How the strain along [111] under uniaxial stress can be chosen to give CeO2 (fluorite) a required density

The task is to find the strain along [111] under uniaxial stress at which CeO2 (fluorite) has a density of 7.269 g/cm³, allowing a deviation of 0.004 g/cm³. To do so, we perform calculations with PBEsol in GPAW. Only the settings -2, -1, 0, +1 and +2 % are available for the calculations.

To begin with, we try 0 %, and the result is 7.241 g/cm³. Our result is too low, and we use what is known to decide the next step. As stretching a crystal usually lowers its density, the appropriate setting is -2 %. With it we obtain 7.279 g/cm³.

Since the results at -2 % and 0 % enclose the target, the next run is at -1 %, between the two. The result is 7.261 g/cm³. The results for -2 % and -1 % bracket the target of 7.269 g/cm³, and there is no setting between them. Neither result lies within the tolerance. The best we can report is -1 %, which gives 7.261 g/cm³, together with a linear estimate of about -1.4 % for the setting that would meet the target.